# Which of the crystals that contain tin has the desired density

Which of 9 crystals that contain tin has a density of 8.825 g/cm³, within 0.200 g/cm³? To answer this, SevenNet-l3i5 calculations are run in SevenNet on one candidate after another. The mean atomic mass of every candidate is already known and is listed in the following table.

```
candidate,structure,mean atomic mass (u)
SrCaSnPbO6,I-4,55
Mg2GeSnO6,R3,34
Cu5PdSn2,Pmm2,83
SnSeO5,Pnma,40
BaTi2SnO6,Fm-3m,45
Hf3SnO8,P2,65
KScSn2O6,P4/mmm,42
Sn2CO6,C222,38
Sn3Se2S,Cmmm,91
```

Among crystals that contain tin, earlier results show that those with a higher mean atomic mass mostly also have a higher density. This trend guided the choice of candidates. As a starting point, SrCaSnPbO6 is calculated, giving a density of 6.449 g/cm³. The value falls short of the target, and the search therefore moves to a higher mean atomic mass. For Cu5PdSn2, with a mean atomic mass of 83 u, the result is 9.288 g/cm³. The value exceeds the target, and the search therefore moves to a lower mean atomic mass. For Hf3SnO8, with a mean atomic mass of 65 u, the result is 8.705 g/cm³. The result agrees with the target of 8.825 g/cm³ within the tolerance, and the search among the crystals ends here.